The aim was to find which of 10 crystals that contain nitrogen has a density of 5.218 g/cm³ to within 0.100 g/cm³. Candidates were calculated one after another with CP2K at the LDA level.

The following table gives the known mean atomic mass for each candidate.

| candidate | mean atomic mass (u) |
|---|---|
| ScGa2N3 (P3m1) | 38 |
| GaSbN2 (P-4m2) | 55 |
| Al3AsPN (P3m1) | 33 |
| Al4P3N (Amm2) | 27 |
| Y2ScGaN4 (C2/m) | 44 |
| InBN2 (I-42d) | 38 |
| Si2GeN4 (I-42d) | 26 |
| AlInB2N4 (P-4m2) | 27 |
| In2PN (R3m) | 69 |
| In2AsN (P3m1) | 80 |

Candidates were selected with the help of earlier results for crystals that contain nitrogen, which show that a higher mean atomic mass mostly coincides with a higher density.

The search was started with Y2ScGaN4, giving 5.989 g/cm³.

A crystal with a lower mean atomic mass was required, since the result was too high. For Al3AsPN, with 33 u, the calculation yielded 3.244 g/cm³.

A crystal with a higher mean atomic mass was required, since the result was too low. For ScGa2N3, with 38 u, the calculation yielded 5.182 g/cm³.

This crystal matches the target of 5.218 g/cm³ within the tolerance and was accordingly taken as the result of the search.